For InP (zinc blende), we seek the share of In replaced by Al that brings the density to 2.3 g/cm³, allowing a deviation of 0.1 g/cm³. The values come from CP2K calculations with PBE. Calculations are available at 0, 25, 50, 75 and 100 % and at no other settings.

We begin at 25 %, where the calculation yields 4.1 g/cm³. With only one value, and that one above the target, the direction of the next step is not yet known. A run at 0 % is therefore added, giving 4.5 g/cm³. Having gone in the wrong direction, the search continues on the opposite side at 50 %, where the result is 3.6 g/cm³.

Still short of the target after a step in the correct direction, the search continues at 75 %, which gives 3.0 g/cm³. The last step went in the right direction but not far enough, so the next run goes further, to 100 %. It gives 2.3 g/cm³. Here the result agrees with the target of 2.3 g/cm³ to within the tolerance, and the search closes after five runs.